## Search for the shear strain between [110] and [001] that sets the band gap of GaN (zinc blende)

The aim is to find the shear strain between [110] and [001] at which GaN (zinc blende) has a band gap of 2.27 eV, within 0.01 eV. The band gap is calculated with MGGAC in VASP. The crystal structures were relaxed beforehand with r2SCAN. The available settings are limited to 0, +1.5, +3 and +4.5 %.

At +3 %, the first run yields 2.34 eV. This lies above the target, and the direction is not yet known. The second run, at +1.5 %, gives 2.41 eV. A straight line through the last two runs reaches the target at about +4.5 %. The nearest available setting is +4.5 %, which gives 2.27 eV. This run is within the tolerance, and the search concludes after three runs.